At which pressure does the minimum direct gap of HfTiO4 (I-4m2) come to 2.61 eV, within 0.01 eV? This question is answered here with PBE calculations in VASP. Only the settings 0, 5, 10 and 15 GPa were available for the runs.

Starting at 0 GPa, the calculation returns 2.47 eV.

A value below the target was obtained in the first run, which used a setting at one end of the range. The search is therefore continued on the one remaining side, with 5 GPa. The result is 2.53 eV.

From a linear estimate based on the last two runs, the target should be reached at about 11.7 GPa. Running at the nearest available setting, 10 GPa, gives 2.57 eV.

Drawing a straight line through the last two results, the target would be reached at about 15.0 GPa. The closest setting available is 15 GPa, and it gives 2.61 eV.

Since this result lies within the tolerance, the search was complete after four runs.